For GaBPN (P3m1), the pressure is sought at which the lattice parameter c equals 5.34 Å within 0.01 Å. All runs use PBEsol in GPAW. Of all possible settings, only 0, 5, 10 and 15 GPa are covered by calculations.

The first run, at 0 GPa, gives 5.38 Å. Given that pressure usually shortens the lattice parameters, and that the present result is too high, the search continues with 10 GPa. The value there is 5.30 Å. On a straight line through the previous two results the target falls at about 5.0 GPa. Running at 5 GPa, the nearest setting, gives 5.34 Å. Here the result is close enough to 5.34 Å to fall within the tolerance, which ends the search.